It was to be found at which share of Sn replaced by Si the mean nearest-neighbour distance of SnO2 (rutile) comes to 1.87 Å, within 0.02 Å. For this, calculations were run with PBEsol in GPAW. The answer has to be looked for among 0, 25, 50, 75 and 100 %, since runs are possible at these settings only.

At 100 %, the first run gave 1.77 Å. Since the first run already used an extreme setting and its value came out too low, the search could only continue in one direction. The next run was made at 75 %, which gave 1.81 Å.

Going further in the same direction, a run at 25 % was made, giving 1.91 Å. From a straight line through the last two runs, the target is expected at about 45 %. The closest available setting is 50 %, and it gave 1.82 Å. Neither 25 % nor 50 % gives a result within the tolerance, although the target of 1.87 Å lies between their results and no available setting lies between them. The closest value, 1.91 Å, was obtained with 25 %. The target would be reached at about 36 % on a straight line between the two.